We search 12 crystals of three elements for one with a c-axis thermal expansion coefficient at 300 K of -8.9 ×10⁻⁶/K to within 2.0 ×10⁻⁶/K. Candidates are calculated one after another using PET-OMAD-S in UPET.

Earlier calculations provide the formation energy for every candidate. These values are collected below.

```json
[
  {"candidate": "Ca2PCl", "structure": "R-3m", "formation energy (eV/atom)": -1.71},
  {"candidate": "K3Cu3P2", "structure": "R-3m", "formation energy (eV/atom)": -0.30},
  {"candidate": "Pb3Te2S", "structure": "P-3m1", "formation energy (eV/atom)": -0.42},
  {"candidate": "RbLiSe", "structure": "P4/nmm", "formation energy (eV/atom)": -1.20},
  {"candidate": "Ga3P2N", "structure": "P3m1", "formation energy (eV/atom)": -0.26},
  {"candidate": "Al4Sb3As", "structure": "P3m1", "formation energy (eV/atom)": -0.17},
  {"candidate": "Sc2InN3", "structure": "P-3m1", "formation energy (eV/atom)": -1.32},
  {"candidate": "TiVC2", "structure": "P-6m2", "formation energy (eV/atom)": -0.49},
  {"candidate": "InB2N3", "structure": "P3m1", "formation energy (eV/atom)": -0.23},
  {"candidate": "Ga2InP3", "structure": "P3m1", "formation energy (eV/atom)": -0.31},
  {"candidate": "CsLuS2", "structure": "R-3m", "formation energy (eV/atom)": -1.72},
  {"candidate": "Cs2PtC2", "structure": "P-3m1", "formation energy (eV/atom)": -0.05}
]
```

For crystals of three elements, earlier results indicate that the c-axis thermal expansion coefficient at 300 K is mostly smaller when the formation energy is higher. The search makes use of this. A first calculation for Pb3Te2S yields 126.7 ×10⁻⁶/K. The value exceeds the target, so we turn to a higher formation energy and calculate Cs2PtC2 (−0.05 eV/atom), which yields -7.8 ×10⁻⁶/K. This value agrees with the target of -8.9 ×10⁻⁶/K within the tolerance, so this crystal is the one looked for.